### Finding a crystal with the required effective hole mass among crystals of space group I-42m

The effective hole mass is to be 0.5 mₑ, within 0.1 mₑ, for one of 8 crystals of space group I-42m. Candidates are calculated singly with PBE, using GPAW. The crystal structures had previously been relaxed with PBEsol. Earlier calculations give the band gap of each candidate, listed below.

```
candidate   band gap (eV)
LiGa2AgS4            1.55
BaCaHf2O6            4.18
BaLi2GeSe4           1.25
CaCu2SiTe4           0.87
LaAl2BiO6            2.58
LaLuAl2O6            3.90
Al4Bi2SbP            0.65
KAg2PS4              1.26
```

In earlier results for crystals of space group I-42m, the band gap and effective hole mass mostly rise together, a larger band gap going with a larger effective hole mass. This shapes the choice.

Starting with Al4Bi2SbP, the calculated effective hole mass is 0.1 mₑ. The result is too low, so a crystal with a larger band gap comes next: LiGa2AgS4, with a band gap of 1.55 eV. It gives 0.9 mₑ. From the last two results, a straight line places the target at about 1.10 eV in band gap. We take BaLi2GeSe4 (1.25 eV) and obtain 0.7 mₑ. The linear estimate for the band gap is about 0.95 eV. The nearest candidate left is CaCu2SiTe4 (0.87 eV), giving 0.5 mₑ. That is close enough to the target, so this crystal is the answer.